The transverse speed of sound of crystals of three elements: picking a crystal that meets a target

Let us find, among 10 crystals of three elements, one whose transverse speed of sound is 1.95 km/s within 0.08 km/s. We calculate the candidates one by one with MACE-MPA-0 in MACE.

Here is the mean nearest-neighbour distance of each candidate, taken from earlier calculations.

```
candidate     structure  mean nearest-neighbour distance (Å)
LaTlTe2            R-3m                                 3.32
CrWP4                Cm                                 2.26
LaScO3           P2_1/m                                 2.10
Ti2RuMo          P4/mmm                                 2.70
LiTbPb     half-Heusler                                 2.88
Sn3PbS4            R-3m                                 2.94
VGeS4            I4_1md                                 2.31
ScSbO4             Cmmm                                 2.02
TiCO4             F-43m                                 1.45
TaAlO4             Cmmm                                 1.96
```

Earlier results for crystals of three elements show that those with a larger mean nearest-neighbour distance mostly have a lower transverse speed of sound. We use this to guide the choice.

The first candidate is ScSbO4. Its transverse speed of sound comes out as 4.02 km/s. Too high a result points to a larger mean nearest-neighbour distance, and LaTlTe2, at 3.32 Å, is calculated next, yielding 1.55 km/s. Drawing a straight line through the last two points, we expect the target near a mean nearest-neighbour distance of 3.11 Å. The closest candidate left is Sn3PbS4, at 2.94 Å. Its result is 1.98 km/s. That is close enough. Sn3PbS4 gives 1.98 km/s, and the target of 1.95 km/s is met after three runs.